**Effective electron mass of crystals that contain germanium: selection of a candidate**

The effective electron mass of 11 crystals that contain germanium is calculated one candidate after another with PBE in CP2K, until one is within 0.02 mₑ of 0.41 mₑ. All structures used here had previously been relaxed with r2SCAN.

Earlier calculations provide the band gap for all candidates, as listed below.

```
candidate   structure  band gap (eV)
HfSi2GeO8          P2          3.657
Si2GeSnO8          P3          3.592
Sr2MgGe2O7    P-42_1m          3.733
Mg2GeSnO6          R3          3.257
ZrGe2O6          C222          4.220
Zr2SiGeO8        Pmmm          1.249
HfGeO4         P6_3mc          4.629
Zr3GeO8          Pmmm          1.291
SiGeSnO6           P1          3.136
In2SiGeO7          Cm          2.459
Si6GeSnO16         C2          4.155
```

The choice was guided by earlier results for crystals that contain germanium, in which a larger band gap mostly comes with a larger effective electron mass.

For the first candidate, Zr2SiGeO8, the result is 0.38 mₑ.

Too low a value calls for a larger band gap. The next candidate, Zr3GeO8 with 1.291 eV, gives 0.35 mₑ.

For Zr3GeO8, the result moved away from the target despite the rule of thumb. This indicates that band gap alone is not decisive. Because the result is too low, In2SiGeO7 is calculated next, as its band gap of 2.459 eV is larger. It gives 0.30 mₑ.

The rule of thumb fails for In2SiGeO7, whose result is further from the target. So the band gap is not the only relevant quantity. Since the value is too low, the next candidate should have a larger band gap. Mg2GeSnO6 (3.257 eV) is chosen and gives 0.31 mₑ.

The value is below the target, and Sr2MgGe2O7, with a larger band gap of 3.733 eV, is tried next. It gives 0.40 mₑ.

This is the crystal being searched for, and the search ends after five runs.